Phosphorus-doped crystals screened by substitution energy

Which of 8 phosphorus-doped crystals has a substitution energy of 1.1 eV, within 0.1 eV? Candidates are calculated one by one with PET-OMat-S+D3(BJ) in UPET 0.3.1. Known from earlier calculations, the change in volume per atom values of the candidates are as follows.

| candidate | crystal structure | defect | change in volume (%) |
|---|---|---|---|
| ZrHfS4 | P-3m1 | P-doped, +1.5% biaxial strain in the (0001) plane, cell of 24 atoms | -0.30 |
| BiSb3Te5Se | R3m | P-doped, cell of 40 atoms | -2.03 |
| WSeS | P-6m2 | P-doped, cell of 36 atoms | -0.22 |
| MgCd2S3 | P3m1 | P-doped, cell of 24 atoms | 0.91 |
| W3MoSe2S6 | Pm | P-doped, cell of 24 atoms | -0.83 |
| Zn2SeS | P6_3mc | P-doped, cell of 32 atoms | 0.48 |
| Zr2Hf3Se10 | P-3m1 | P-doped, cell of 45 atoms | -0.64 |
| GaAlN2 | Cm | P-doped, cell of 24 atoms | 5.65 |

The choice rests on earlier results for phosphorus-doped crystals. There, the substitution energy is mostly higher where the change in volume per atom is larger.

The first candidate is P-doped GaAlN2. Its substitution energy comes out as 3.2 eV.

Above target, so P-doped WSeS is chosen for its smaller change in volume per atom of -0.22 %. It yields 1.5 eV.

A straight line through the last two results puts the target at a change in volume per atom of about -1.60 %. Closest among those left is P-doped BiSb3Te5Se (-2.03 %), which gives 0.9 eV.

Linear estimate from the last two results: a change in volume per atom near -1.43 %. Of the remaining candidates, P-doped W3MoSe2S6, at -0.83 %, comes nearest. Result: 1.4 eV.

The search ends without a match. Judging by the results so far and the rule behind the search, the wanted crystal should have a change in volume per atom between -2.03 % and -0.83 %. None of the untried candidates falls in that range. The closest result was that of P-doped BiSb3Te5Se, at 0.9 eV.